The biaxial strain in the (001) plane at which the maximum zone-centre phonon frequency without LO shift of SnSiO4 (Cmmm) equals 775 cm⁻¹, to within 2 cm⁻¹, is found by calculations in UPET with PET-OMAD-S. Runs can be carried out at 0, +0.8, +1.6 and +2.4 % and at no other setting.

First run: +1.6 %, result 791 cm⁻¹. The value lies above the target. With only one run, the direction is unknown, so +0.8 % is tried next. It yields 806 cm⁻¹. A straight line through the last two runs reaches the target at about +2.45 %. The nearest available setting is +2.4 %, which gives 776 cm⁻¹. This meets the target 775 cm⁻¹ within the tolerance. The search ends, having taken three runs.